Searching crystals of space group R3c that contain oxygen for a chosen density

Among 13 crystals of space group R3c that contain oxygen, we search for one with a density of 6.4 g/cm³, within 0.1 g/cm³, calculating each candidate in turn with LDA in VASP.

We already know the mean atomic mass for all candidates. Here are the values.

```
candidate	mean atomic mass (u)
TiVO3	29.4
TiFeO3	30.3
ScTiO3	28.2
YScO3	36.4
TiAlO3	24.6
LuGaO3	58.5
TiGaO3	33.1
LiTaO3	47.2
AlInO3	38.0
LiNbO3	29.6
TiInO3	42.1
AlGaO3	28.9
ScInO3	41.6
```

In earlier results for crystals of space group R3c that contain oxygen, candidates whose mean atomic mass is higher mostly have a density that is higher. This guides which one the search tries.

TiFeO3 goes first, with a density of 5.1 g/cm³. That is too low, so we pick a crystal with a higher mean atomic mass: AlInO3, with 38.0 u. It gives 6.3 g/cm³. That matches the target of 6.4 g/cm³, and the search ends after two runs.